Which of 11 crystals that contain platinum has a mean nearest-neighbour distance of 2.5590 Å, within 0.0100 Å? The mean nearest-neighbour distance was calculated with rev-vdW-DF2 in VASP, one candidate at a time.

For each candidate the mean atomic mass is already known. It is listed here.

| candidate | mean atomic mass (u) |
|---|---|
| TiPt2Se3S3 (P3m1) | 85.68 |
| Pt4Te3Se4S (Pm) | 125.92 |
| Hf2PtSe2S4 (P-3m1) | 93.14 |
| Pt2SeS3 (P3m1) | 94.22 |
| Pt8Te3Se5 (Cm) | 146.14 |
| MnPt3 (Cu3Au type) | 160.04 |
| PtGeSb2Te5 (P3m1) | 127.69 |
| Pt3MoTe3Se4S (Pm) | 117.66 |
| PdPtSe2 (R3m) | 114.86 |
| VPtS4 (P2/m) | 62.38 |
| PtWTe2Se2 (Pm) | 132.01 |

Within crystals that contain platinum, the mean atomic mass and the mean nearest-neighbour distance have mostly risen together in earlier results: a higher mean atomic mass, a larger mean nearest-neighbour distance. That helps decide where to look.

1. The first candidate is PdPtSe2, whose mean nearest-neighbour distance comes out at 2.4592 Å.
2. Since the value is too low, the next candidate should have a higher mean atomic mass. That is PtWTe2Se2, at 132.01 u, and it yields 2.5545 Å.

That settles it. This crystal is the one looked for, after two runs in total.